**Screening crystals of two elements by quasiparticle mass enhancement**

Question: which of 14 crystals of two elements has a quasiparticle mass enhancement of 1.00, within 0.05? The quasiparticle mass enhancement is calculated with PBEsol+DMFT in w2dynamics, one candidate at a time. Before these calculations, each structure was relaxed with r2SCAN. The calculations assume a paramagnet at 600 K. From earlier calculations, the candidates have the following maximum lasting d-shell moments:

```
candidate  structure  max. lasting moment of a d shell (μB)
PtRh          P4/mmm                                    0.2
Mo2N           P-31m                                    0.1
PdPt          P4/mmm                                    0.1
V3Mo2           R-3m                                    0.2
PdGe            Pnma                                    0.0
PtRu          P4/nmm                                    0.1
IrRu          P4/nmm                                    0.1
VPt             Pmma                                    0.5
AlRh       CsCl type                                    0.0
TaPd3       P6_3/mmc                                    0.0
VPt2            Immm                                    0.3
CoPt          P4/mmm                                    1.4
NbMo            Cmmm                                    0.1
VCu        CsCl type                                    1.2
```

Earlier results for crystals of two elements show that those with a larger maximum lasting d-shell moment mostly have a larger quasiparticle mass enhancement. This guides the choice.

CoPt is calculated first and gives 3.29. Too high, so next a crystal with a smaller maximum lasting d-shell moment: PdGe, at 0.0 μB. It gives 1.02. The search is over: this is the crystal sought. Total: two runs.